### Tuning the volume per atom of ZrMo2 (cubic Laves) through the biaxial strain in the (001) plane

The volume per atom of ZrMo2 (cubic Laves) should come to 17.93 Å³, within 0.02 Å³. The question is which biaxial strain in the (001) plane achieves this, and EAM calculations in LAMMPS 22 Jul 2025 settle it. The calculations could be run only at -0.8, 0, +0.8 and +1.6 %.

A first run at 0 % returns 18.09 Å³.

So far the value is too high. Physics tells us that stretching a crystal usually gives it more volume. That points the search toward -0.8 %. The run there gives 17.93 Å³. This meets the target closely enough, and the search ends.